### Finding a wanted mean nearest-neighbour distance among crystals that contain oxygen

The task is to find, among 16 crystals that contain oxygen, a crystal with a mean nearest-neighbour distance of 2.2925 Å, within 0.0200 Å. Each candidate is calculated in turn with PET-OMAD-S in UPET 0.3.1.

For every candidate, the mean atomic mass is already known and listed here.

| candidate | structure | mean atomic mass (u) |
|---|---|---|
| VGaO4 | Cmmm | 30.78 |
| BaSn2PbO6 | P4/mmm | 67.79 |
| ZrPbSeO2 | P4mm | 81.88 |
| Ni3O2 | R-3m | 41.62 |
| MgSiO3 | C2/c | 20.08 |
| TiSnPb2O6 | P2_1/c | 67.70 |
| La2O3 | R-3c | 65.16 |
| KNbO3 | R3m | 36.00 |
| HfTiGe2O8 | Immm | 41.63 |
| ZrHf3O8 | I-42m | 62.89 |
| TiRuW2O8 | Pm | 53.72 |
| RbBiO3 | cubic perovskite | 68.49 |
| HfWO5 | Pmc2_1 | 63.19 |
| NaNO2 | Imm2 | 17.25 |
| HfTi3O8 | Cm | 37.51 |
| Sr2NbAlO6 | P4/mmm | 39.11 |

We let earlier results for crystals that contain oxygen guide the choice. In those, the ones with a higher mean atomic mass mostly have a larger mean nearest-neighbour distance.

For BaSn2PbO6, the first candidate, we obtain 2.2143 Å.

We need to go up, so we try a higher mean atomic mass: RbBiO3 at 68.49 u, which gives 2.3020 Å.

This crystal is the one we were looking for, and the search stops here.